For CrInO3 (R3c), which biaxial strain in the (11-20) plane brings the volume per atom to 11.83 Å³, within 0.03 Å³? We calculate it with PET-OMat-S, using UPET 0.3.1. The settings we can actually compute are -2, -1, 0, +1 and +2 %, and no others.

The first run, at 0 %, gives 11.55 Å³. The value so far is too low. Since stretching a crystal usually gives it more volume, the next setting to try is +1 %, and it gives 11.69 Å³. From the last two runs, a straight line gives about +2.0 %. Closest available is +2 %, which gives 11.82 Å³. That is within the tolerance, so the search stops here.

The following table puts the runs described above side by side, in the sequence they were made.

| strain (%) | volume per atom (Å³) |
|---|---|
| 0 | 11.55 |
| 1 | 11.69 |
| 2 | 11.82 |